Which strain along [0001] under uniaxial stress gives Ga3In5Se6S2 (P3m1) a uniaxial stress of -0.29 GPa, within 0.06 GPa? Calculations with PBE+D3(BJ) in VASP will tell us. Here the choice is fixed in advance: a run is possible at -1.6, -0.8, +0.8 and +1.6 % and at no other setting.

We start at +1.6 % and get 0.50 GPa. So far the result is too high. We know that more stretching needs more tensile stress. That points us to +0.8 %, which comes out at 0.26 GPa. Drawing a straight line through these two points, the target falls at roughly -1.03 %. We go to -0.8 %, the closest setting we can use, and get -0.30 GPa. So we are within the tolerance of the target and can stop here.